## The strain along [0001] under uniaxial stress at which ThAl2 (P6/mmm) attains a given density

At what strain along [0001] under uniaxial stress does the density of ThAl2 (P6/mmm) come to 7.07 g/cm³, within 0.01 g/cm³? This is settled by calculations with LDA+SOC in the unnamed plane-wave code. Calculations are available only at -1.2, 0, +1.2 and +2.4 %.

At 0 %, the first run yields 7.10 g/cm³. The result is too high, and because stretching a crystal usually lowers its density, the search moves to +2.4 %, where the value is 7.03 g/cm³.

A straight line through the last two runs reaches the target at about +1.0 %. The nearest available setting, +1.2 %, gives 7.07 g/cm³. The search thus ends after three runs, the target of 7.07 g/cm³ being met within the tolerance.